The question here is which of 9 films that contain beryllium has an electron affinity of 4.615 eV, within 0.080 eV. We calculate the electron affinity one candidate at a time, with PBE in SIESTA 5.4.2. From earlier calculations, the band gap of every candidate is already known:

| candidate | crystal structure | film | band gap (eV) |
|---|---|---|---|
| BeSiN2(110) | I-42d | 7.2 Å | 2.2 |
| BeGeAs2(11-20) | R3m | 7.7 Å | 0.4 |
| ZnBeO2(110) | I-42d | 7.6 Å | 2.7 |
| NaBeAs(11-20) | P6_3/mmc | 5.7 Å | 1.2 |
| MgBe3O4(11-20) | P3m1 | 7.2 Å | 4.2 |
| BeO(11-20) | wurtzite | 10.8 Å | 6.5 |
| Be3CdTe2S2(11-20) | R3m | 9.8 Å | 1.8 |
| LiBeAs(100) | P4/nmm | 5.6 Å | 0.5 |
| BeSe(11-20) | wurtzite | 7.3 Å | 3.3 |

Among films that contain beryllium, a larger band gap has mostly gone with a smaller electron affinity in earlier results, and the search uses this to choose candidates. To begin, we calculate BeSe(11-20) and obtain 2.956 eV. The result is below the target. Next is BeGeAs2(11-20), whose band gap is smaller at 0.4 eV, and it comes out at 4.612 eV. Since the value is within the tolerance, this is the crystal the search was meant to find.